**Finding the thickness of a film with (11-20) faces that gives CsKPtBr3Cl3 (R3m) the wanted ionisation energy**

Task: find the thickness of a film with (11-20) faces at which the ionisation energy of CsKPtBr3Cl3 (R3m) reaches 6.833 eV, within 0.007 eV. Calculations use r2SCAN+D3(BJ)-ATM in the unnamed code. The crystal structures were relaxed beforehand with PBE. We can run at 3.7, 7.5, 11.2 and 15 Å and at no other setting.

Start at 7.5 Å. Result: 6.944 eV.

Too high. The direction is not yet known. A probe at 3.7 Å gives 6.833 eV.

This falls within the tolerance, and the search is done.